Using UPET 0.3.1 with PET-OMAD-S, the search determines the biaxial strain in the (0001) plane at which the strain normal to the plane of LuRuB (P-62m) equals -1.9 %, within a tolerance of 0.2 %. Calculations are limited to a fixed set of settings, namely -2, -1, +1 and +2 %.

A first calculation at -1 % yields 1.2 %.

The value obtained so far is too high. Because a crystal that is stretched in a plane usually gets thinner across it, the search moves to +2 %, which gives -1.9 %.

The result is within the tolerance, so the workflow accepts it and stops the search.